Finding the share of Ge replaced by Si that gives In2Ge2O7 (C2/m) the wanted maximum gap near the Fermi level

This page tracks a search: what share of Ge replaced by Si brings the maximum gap near the Fermi level of In2Ge2O7 (C2/m) to 4.01 eV, to within 0.01 eV? The calculations use HSE06 in the unnamed plane-wave code. Only 0, 10, 16.67 and 25 % are available as settings for the runs.

We start at 25 % and get 4.07 eV. Our first run sits at an extreme setting, and its value comes out too high. Only settings on one side remain, so we try 10 % next, which gives 3.97 eV. Fitting a straight line to the last two runs puts the target near 16.0 %. We take 16.67 %, the closest setting, which yields 4.02 eV. The result falls within the tolerance, and we stop after three runs.

For reference, the next table shows each run from this page in the order in which it was made.

```
share replaced (%)  max. gap near the Fermi level (eV)
25                                                4.07
10                                                3.97
16.67                                             4.02
```